RbBr (CsCl type): setting the minimum direct gap by thickness of a film with (110) faces

We look for the thickness of a film with (110) faces that gives RbBr (CsCl type) a minimum direct gap of 4.93 eV, to within 0.01 eV. Each run is an HSE06@PBE calculation in GPAW. The geometry was not relaxed here. That step used LDA beforehand. Only a limited set of settings is available. It consists of 5.6, 11.2, 16.8 and 22.4 Å.

The first run, at 22.4 Å, gives 5.00 eV. Because the first run sat at the end of the range and came out too high, only one side can be searched. 11.2 Å is tried next. It yields 4.93 eV. This is within the tolerance. The search ends.